Search among crystals of space group Amm2 that contain nitrogen for a target volume per atom

To identify which of 11 crystals of space group Amm2 that contain nitrogen reaches a volume per atom of 14.123 Å³, within 0.200 Å³, the candidates are calculated in turn with PBE+D3(BJ) in VASP.

For every candidate, the mean atomic mass is already available, as listed below.

```
candidate,mean atomic mass (u)
ScAl2B3N6,17.9
B3PN2,15.2
ScB7N8,14.5
Ga3PN2,44.7
SnPN3,38.3
InB5P2N4,23.9
AlB5P2N4,16.6
B5SbN6,21.7
GaB5Sb2N4,35.3
Al2InB3N6,23.8
ScAl2BN4,20.7
```

Earlier results for crystals of space group Amm2 that contain nitrogen indicate that a higher mean atomic mass mostly comes with a larger volume per atom, and the candidates are chosen with this in mind.

As the first candidate, Al2InB3N6 is calculated, and its volume per atom comes out as 10.396 Å³. Too low a value is obtained, so the search moves to a higher mean atomic mass. For Ga3PN2, with 44.7 u, the result is 14.255 Å³. This crystal matches the target of 14.123 Å³, and the search is stopped.